At what biaxial strain in the (001) plane does the density of ScInSiGeO7 (P1) reach 4.55 g/cm³, to within 0.01 g/cm³? We answer this with calculations using SevenNet-0 in SevenNet 0.13.0. We can carry out runs at -2.4, -1.2, 0, +1.2 and +2.4 % and at no other settings.

At 0 %, the starting point, the result is 4.44 g/cm³. So far the value is too low. Physics gives a clear hint here: stretching a crystal usually lowers its density. Following that hint, we move to -2.4 % and obtain 4.55 g/cm³. This is within the tolerance, and the search ends here after two runs.